HfTiS2O2 (Cmmm): reaching a set lattice parameter c by adjusting pressure

The question for HfTiS2O2 (Cmmm) is at which pressure its lattice parameter c reaches 3.0865 Å, within 0.0040 Å. I am answering it with PBEsol calculations in Quantum ESPRESSO 7.5. I can only run calculations at the following settings: 0, 4, 8, 12 and 16 GPa.

My first calculation was at 0 GPa. The result is 3.1510 Å. The value so far was too high. Since pressure usually shortens the lattice parameters, I moved to 8 GPa, on the side this points to, and obtained 3.0964 Å. The direction was right, but the step was too short. The next run, further on at 16 GPa, gives 3.0535 Å. The runs at 8 GPa and 16 GPa lie on either side of the target. At 12 GPa, between the two, I get 3.0742 Å. Neither 8 GPa nor 12 GPa gives a result within the tolerance, although they are neighbouring settings and the target of 3.0865 Å lies between their results. The nearest I can get is 8 GPa, with 3.0964 Å. By a straight line between the two results, the target would be reached at about 9.8 GPa.